**Screening of films with (100) faces by ionisation energy**

An ionisation energy of 7.359 eV, within 0.200 eV, was sought among 10 films with (100) faces by calculating one candidate at a time with PBE+D3 in SIESTA 5.4.2. Values of the band gap, obtained in earlier calculations, are available for all candidates and are listed below.

| candidate | crystal structure | film | band gap (eV) |
|---|---|---|---|
| MgPbO2(100) | P4/nmm | 6.4 Å | 1.29 |
| NaZnP(100) | P4/nmm | 10.0 Å | 0.67 |
| SnO2(100) | – | 11 Å, O at the surface | 0.82 |
| ZnSnO3(100) | C2/m | 6.3 Å | 0.50 |
| SiGeO4(100) | Cmmm | 9.2 Å | 1.97 |
| AlGa4As4P(100) | I-4m2 | 4.0 Å | 1.63 |
| CaHgF4(100) | Cmmm | 10.9 Å | 1.99 |
| LaSbO4(100) | Pbcn | 8.1 Å | 2.13 |
| CdSO4(100) | Pmn2_1 | 9.9 Å | 2.55 |
| AgP2(100) | P2_1/c | 11.3 Å | 1.04 |

Among films with (100) faces, a larger band gap has been found in earlier results to go mostly with a higher ionisation energy, and the choice of candidates was guided accordingly.

For AgP2(100), the first candidate, the calculation gave 3.764 eV.

A crystal with a larger band gap was needed after this low value, and CdSO4(100), at 2.55 eV, was calculated, giving 7.361 eV.

The search was accordingly concluded, this crystal being the one that was looked for.